Finding the strain along [1-100] under uniaxial stress that gives ScGaIn2O6 (R3) a desired band gap

Here the question is at which strain along [1-100] under uniaxial stress the band gap of ScGaIn2O6 (R3) comes to 2.435 eV (within 0.002 eV). Calculations with LDA in VASP provide the answer. All structures were taken from an earlier relaxation with PBEsol. Runs are available at -2, -1, 0, +1 and +2 % and at no other settings.

At +2 %, the starting point, the result is 2.342 eV. Because the first run was already at a limit of the range and came out too low, the remaining choices all fall on one side. +1 % was next in line and produced 2.382 eV. The linear estimate based on the last two runs is about −0.3 %. Running at 0 %, the nearest setting on offer, gives 2.420 eV.

The last step went the right way but not far enough, so we continued to −2 %. This gives 2.439 eV. The target lies between the results at −2 % and 0 %, so we ran next at −1 %, between the two. It gives 2.434 eV. That result lies within the tolerance, and no further runs were needed. The search took five runs in total. If we interpolate between the calculated points, a value of exactly 2.435 eV corresponds to about −1.20 %.